Target: a minimum direct gap of 1.305 eV, give or take 0.100 eV. Candidates: 14 crystals of space group R3m. Method: optB86b-vdW in VASP, one crystal per run.

The table lists the volume per atom of every candidate, taken from earlier calculations.

```
candidate   volume per atom (Å³)
MoTeS                       21.0
MoSe2                       20.5
Ga2TeSe                     27.5
GaInP2                      23.2
MoTeSe                      22.7
InTe                        35.9
NaCNO                       13.9
GeS                         20.3
ZnSnS2                      24.7
Mg2Hg3SeS4                  25.5
Al2TeSe                     28.1
AlInP2                      23.2
MgScGaO4                    11.4
AlInAs2                     26.0
```

Among crystals of space group R3m, a larger volume per atom has mostly gone with a smaller minimum direct gap in earlier results, so the search uses that. The first run, for Mg2Hg3SeS4, gives 0.332 eV. The value falls short. A smaller volume per atom should help, so MoTeS, at 21.0 Å³. It gives 1.446 eV. A linear estimate puts the required volume per atom at about 21.6 Å³. Among the remaining crystals MoTeSe, at 22.7 Å³, is nearest. Its result is 1.312 eV. This is the crystal that was sought, with a value matching 1.305 eV.